# Screening crystals of space group Pmc2_1 that contain arsenic for a target lattice parameter b

Task: find which of 8 crystals of space group Pmc2_1 that contain arsenic has a lattice parameter b of 6.9234 Å, within 0.0400 Å. Lattice parameter b is calculated one candidate at a time with PBEsol in the unnamed code.

The table gives the known mean atomic mass of every candidate.

| candidate | mean atomic mass (u) |
|---|---|
| GaInAsP | 72.6 |
| GaInAs2 | 83.6 |
| MnCrAs2 | 64.2 |
| GaInAsN | 68.4 |
| GaAlAs2 | 61.6 |
| VCrAs2 | 63.2 |
| GaInSbAs | 95.3 |
| AlInAs2 | 72.9 |

Earlier results for crystals of space group Pmc2_1 that contain arsenic mostly pair a higher mean atomic mass with a larger lattice parameter b. The next candidate is chosen on that basis.

The search starts with GaInSbAs: lattice parameter b is 7.4523 Å. To bring the value down, GaInAs2 (mean atomic mass 83.6 u, so lower) is tried: 7.1895 Å. The last two results, joined by a straight line, point to a mean atomic mass of about 71.8 u. Next is GaInAsP (72.6 u): 7.0528 Å. From a straight line through the last two points, the target lies at a mean atomic mass of roughly 62.2 u. GaAlAs2, with 61.6 u, comes closest and gives 6.9169 Å. This is close enough to 6.9234 Å. The crystal sought has been found after four runs.